**Finding the pressure that gives InN (wurtzite) a chosen elastic constant C13**

At which pressure does the elastic constant C13 of InN (wurtzite) come to 108.08 GPa, within 3.00 GPa? We answer this with PET-OMAD-S calculations in UPET. The search is limited to the settings 0, 1.5, 3 and 6 GPa.

A run at 0 GPa comes first. It returns 86.65 GPa.
An extreme setting was tried first. The value there is too low. Only one direction is left open. Setting 1.5 GPa is run next. It yields 94.77 GPa.
A linear estimate puts the target at about 4.0 GPa. The closest setting we can use is 3 GPa. This yields 103.14 GPa.
Right direction, too small a step. The next run goes further, to 6 GPa. It returns 115.89 GPa.
No available setting meets the target of 108.08 GPa. It falls between the results for 3 GPa and 6 GPa. These two settings are neighbours. Neither is close enough. The nearer one is 3 GPa at 103.14 GPa. Linear interpolation puts the target near 4.2 GPa.